### Which pressure brings WMoS4 (P-6m2) to the set minimum direct gap

This search looks for the pressure that brings the minimum direct gap of WMoS4 (P-6m2) to 1.55 eV, within 0.01 eV, using LDA in PySCF 2.15.1. Structures were relaxed beforehand with PBE+D3(BJ). The settings open to us are limited to 0, 1.5, 3 and 6 GPa.

The first run, at 0 GPa, gives 1.51 eV. Since the first run was at the end of the range and already came out too low, the search can move in one direction only. 3 GPa gives 1.60 eV. By a straight line through the last two points, the target lies at about 1.3 GPa. The run at 1.5 GPa, the closest setting available, gives 1.56 eV. The search ends with this run, as the result lies within the tolerance.